# Searching films that contain gallium for a target ionisation energy

Here we go through 14 films that contain gallium, calculating the ionisation energy of one at a time with PBE in Quantum ESPRESSO, until one reaches 5.430 eV within 0.020 eV. Earlier calculations give the band gap for every candidate, as listed here.

| candidate | crystal structure | film | band gap (eV) |
|---|---|---|---|
| GaIn2As2N(100) | Imm2 | 5.9 Å | 0.66 |
| GaInBi2(11-20) | P3m1 | 7.0 Å | 0.35 |
| Al2GaB3P3N3(10-10) | P31m | 14.3 Å | 1.32 |
| Ga3SbAs2(11-20) | P3m1 | 6.3 Å | 0.30 |
| Al3GaPN3(11-20) | P3m1 | 4.9 Å | 1.39 |
| AlGa2In3N6(10-10) | P31m | 15.2 Å | 0.72 |
| GaInSbAs(11-20) | P3m1 | 8.7 Å | 0.96 |
| AlGa2N3(010) | Imm2 | 19.1 Å | 2.02 |
| GaInN2(11-20) | R3m | 10.2 Å | 0.64 |
| Ga5As2P3(100) | I-4m2 | 7.9 Å | 1.15 |
| Al3Ga2Sb4As(11-20) | R3m | 4.3 Å | 1.35 |
| GaInP2(11-20) | P3m1 | 8.1 Å | 1.66 |
| Ga2SbP(11-20) | P3m1 | 6.2 Å | 0.42 |
| AlGaB2N4(11-20) | P3m1 | 7.2 Å | 2.13 |

For films that contain gallium, earlier results suggest that the band gap and the ionisation energy tend to rise together. That helps in choosing which candidate to try. We start with AlGa2N3(010), which gives 5.857 eV. This is too high, so we go to a crystal with a smaller band gap: Al2GaB3P3N3(10-10), whose band gap is 1.32 eV. It gives 4.896 eV. Linear estimation from the last two results points to a band gap of about 1.71 eV. Next is GaInP2(11-20), closest at 1.66 eV, giving 5.432 eV. This is the crystal we were after, which ends the search after three runs.